For AlN (rock salt), we look for the share of Al replaced by In giving a mean nearest-neighbour distance of 2.32 Å, accepting results within 0.01 Å. The calculations use PBEsol in GPAW. No intermediate settings are available, as runs are limited to 0, 25, 50, 75 and 100 %.

A first calculation at 50 % returns 2.20 Å.

The result falls short of the target. To establish the direction, a further run is made at 100 %, returning 2.32 Å. That is within the tolerance of the target value, and no further runs are needed.